**The share of Ti replaced by Hf required for a set formation energy in Ti3WO8 (C222)**

We seek the share of Ti replaced by Hf at which Ti3WO8 (C222) has a formation energy of -2.9959 eV/atom, to within 0.0100 eV/atom. The formation energy is calculated with PBEsol using VASP 6.6.1. Consider only 0, 33.3, 66.7 and 100 %, since runs at any other setting are not possible here.

The first run, at 0 %, gives -2.8067 eV/atom. The first value is too high, and it was obtained at an end of the range. Only one direction is left. Setting 33.3 % gives -2.8995 eV/atom.

A linear estimate based on the last two runs gives about 68 %. At 66.7 %, the nearest available setting, the result is -2.9979 eV/atom. This lies within the tolerance, and the search ends.